Among 13 crystals of space group Pm-3m, you look for a maximum zone-centre phonon frequency without LO shift of 1312 cm⁻¹, with a tolerance of 20 cm⁻¹. The calculations run one by one in GPAW 26.7.0 with PBE. The table gives the mean atomic mass, already known, for every candidate.

| candidate | mean atomic mass (u) |
|---|---|
| Sc3GaSi | 46.5 |
| ScIn3N4 | 55.7 |
| Co4N | 49.9 |
| Sc3AlSi | 38.0 |
| Sr3SbN | 79.7 |
| CeB6 | 29.3 |
| Sc3AlC | 34.8 |
| Sc3AlGe | 46.9 |
| MgNi3C | 42.5 |
| Ti3AlGe | 48.6 |
| Sn4Se3S | 93.0 |
| Pb3SbN | 151.5 |
| Sc3GaGe | 55.4 |

Earlier results for crystals of space group Pm-3m show that a higher mean atomic mass mostly goes with a lower maximum zone-centre phonon frequency without LO shift. We use this to choose the next candidate. First you compute Pb3SbN and get 71 cm⁻¹. Too low, so you choose CeB6, whose mean atomic mass is lower at 29.3 u. The calculation gives 1298 cm⁻¹. That matches the target of 1312 cm⁻¹, and the search ends after two runs.